To find which of 11 films that contain cadmium has an ionisation energy of 6.1 eV within 0.1 eV, I calculated the ionisation energy for one candidate at a time with LDA in GPAW. Before these calculations, the structures had been relaxed with a different method, PBE. The band gap of every candidate is available from previous calculations, listed below.

```
candidate            crystal structure                    film  band gap (eV)
CdHgSeS(11-20)                     R3m                   8.6 Å          0.901
Cd2AsCl(11-20)                    P3m1                   9.0 Å          0.647
ZnCdHgTe3(010)                    Imm2                   4.6 Å          1.493
CdHgS2(11-20)                        –   8 Å, S at the surface          1.042
CdPbTe2(100)                    Pmn2_1                   4.6 Å          0.965
Sr3Cd3Ge3Te8S4(100)                  –  13 Å, S at the surface          0.724
BeCdHgTe3(11-20)                  P3m1                   8.9 Å          1.163
Zn2CdSe2S(010)                      Cm                   4.1 Å          2.365
CdHgTeS(11-20)                       –  8 Å, Te at the surface          0.668
MgCd2Te2Se(11-20)                 P3m1                   9.1 Å          1.540
Cd3Te2S(100)                     I-4m2                   6.8 Å          1.101
```

For films that contain cadmium, previous results suggest that the band gap and the ionisation energy tend to rise together. So a candidate with a larger band gap is likely to have a higher ionisation energy as well.

The first candidate is Cd2AsCl(11-20), and its ionisation energy comes out at 5.4 eV.

Too low. A larger band gap should help, so MgCd2Te2Se(11-20) is next, with a band gap of 1.540 eV, and it gives 5.8 eV.

A linear estimate from the last two results suggests a band gap of about 2.210 eV. Among those left, Zn2CdSe2S(010) is closest with 2.365 eV. Its result is 6.1 eV.

Zn2CdSe2S(010) meets the target with 6.1 eV, after three runs.